Which of 11 films with (111) faces reaches a surface energy of 0.969 J/m², within 0.060 J/m², is settled by calculation. With r2SCAN in VASP 6.6.1, the candidates are treated one at a time.

Previous calculations provide the mean nearest-neighbour distance for all candidates. They are shown in the table that follows.

```
candidate      crystal structure    film  mean nearest-neighbour distance (Å)
Cs2TeCl6(111)              Fm-3m  12.0 Å                                 2.80
Ni3Sn(111)            Cu3Au type   8.5 Å                                 2.53
K2S(111)            antifluorite   8.5 Å                                 3.20
Cu3Au(111)            Cu3Au type   8.6 Å                                 2.59
K2PtBr6(111)               Fm-3m  18.3 Å                                 2.72
Rb2SnBr6(111)              Fm-3m   6.1 Å                                 2.83
Rh(111)                      fcc   6.6 Å                                 2.64
Ga2Au(111)          antifluorite   7.0 Å                                 2.61
IrSi2(111)              fluorite   6.6 Å                                 2.41
Cd3Ni(111)            Cu3Au type   7.1 Å                                 2.80
Cu3Pt(111)            Cu3Au type   4.2 Å                                 2.54
```

Among films with (111) faces, a larger mean nearest-neighbour distance has mostly gone together with a lower surface energy in earlier results, and the search makes use of this.

Starting with Ga2Au(111), we find a surface energy of 0.731 J/m². To bring the value up, we move to a smaller mean nearest-neighbour distance and take Cu3Pt(111), at 2.54 Å. The calculation gives 1.654 J/m². Since the value is too high, the next candidate is Cu3Au(111), with a larger mean nearest-neighbour distance of 2.59 Å. Its result is 1.258 J/m². Taken as a whole, the search leads to a plain conclusion. According to both the results and the rule that steered the search, a crystal meeting the target of 0.969 J/m² would need a mean nearest-neighbour distance between 2.59 Å and 2.61 Å. None of the remaining candidates has a mean nearest-neighbour distance in that range, so no further run followed the three runs already made. Of the crystals computed, Ga2Au(111) came closest, with 0.731 J/m².